This exercise finds the pressure giving NaYAg5Ir5 (Cmm2) a volume per atom of 17.2 Å³, within 0.1 Å³. All runs are PBEsol calculations in the unnamed code. The calculations can be set up for the following settings and no others: 0, 3, 6, 9 and 12 GPa.

A first run at 0 GPa returns 18.3 Å³. It is known that pressure lowers the volume per atom. The value so far is too high, so the next run uses 6 GPa, with a result of 17.5 Å³. From the last two runs, a linear estimate gives roughly 8.3 GPa. The nearest setting is 9 GPa, with a result of 17.2 Å³. The value is close enough to the target, so the search ends after three runs.

Below, the runs described above are listed in the order they were made.

```
pressure (GPa)  volume per atom (Å³)
0                               18.3
6                               17.5
9                               17.2
```